**Setting share of In replaced by Ga so that InTe (I4/mcm) has the wanted density**

At which share of In replaced by Ga does the density of InTe (I4/mcm) reach 5.756 g/cm³, within 0.010 g/cm³? We answer this with PBE calculations in GPAW. We can only run the calculations at 0, 25, 50, 75 and 100 %.

The search opens with a run at 50 %, which gives 5.904 g/cm³.

That is too high. One run does not show which way to go, so a second run follows at 75 %. It gives 5.840 g/cm³.

The value moved toward the target without reaching it, so we continue to 100 % and get 5.758 g/cm³.

The result matches the target within the tolerance, so we stop here.